The mean nearest-neighbour distance of ReMo3S8 (single layer) should come to 2.4022 Å, within 0.0010 Å. The question is which biaxial strain in its plane achieves this. Runs with PET-OMat-S in UPET are used to find out. The search is limited to -1, 0, +1 and +2 %. Runs cannot be made at any other setting.

First run: at 0 %, the value is 2.4045 Å. The value so far is too high. It is known that stretching a crystal usually moves its atoms apart. The next setting is therefore -1 %. It gives 2.3984 Å. -1 % and 0 % are neighbouring settings. The target of 2.4022 Å lies between their results. Neither result is within the tolerance. The closest is 0 %, at 2.4045 Å. A straight line between the two results reaches the target at about -0.4 %.